## Finding a crystal with a specified Debye temperature among crystals of three elements

Among 15 crystals of three elements, one with a Debye temperature of 283.6 K (within 20.0 K) is sought. Candidates are calculated one after the other with SevenNet-l3i5+D3(BJ) in SevenNet 0.13.0. Earlier calculations provide mean nearest-neighbour distance for all candidates, as summarised below.

```
candidate	mean nearest-neighbour distance (Å)
CsRbCl2 (P4/mmm)	3.50
Sb4Te3Se3 (C2/m)	2.89
YGaO3 (R32)	2.08
TiSiC2 (P6_3mc)	1.93
GaIn5As6 (Cm)	2.59
Al5GaN6 (P31m)	1.89
Al4GaP5 (I-4)	2.35
Ba2Hf7S16 (R-3)	2.57
TaNbN2 (Imm2)	2.21
ZrHf3O8 (C222)	2.06
YPtSb (half-Heusler)	2.83
Ti2SN2 (Cmc2_1)	1.97
Sc3InO6 (R3)	2.07
ScInN2 (Imma)	2.27
SiCO4 (C222_1)	1.43
```

The choice was guided by a trend seen in earlier results for crystals of three elements: a larger mean nearest-neighbour distance mostly comes with a lower Debye temperature. Al4GaP5 was calculated first and gives 476.3 K. To bring the result down, Sb4Te3Se3 was tried, having a larger mean nearest-neighbour distance of 2.89 Å. It gives 173.2 K. The linear estimate based on the last two points gives a mean nearest-neighbour distance of about 2.69 Å. Among the candidates not yet calculated, GaIn5As6 is closest at 2.59 Å. It gives 222.2 K. This is too low, so a crystal with a smaller mean nearest-neighbour distance is taken next: Ba2Hf7S16, with a mean nearest-neighbour distance of 2.57 Å. It gives 273.6 K. For Ba2Hf7S16, 273.6 K is obtained, close enough to 283.6 K, so the search ends after four runs.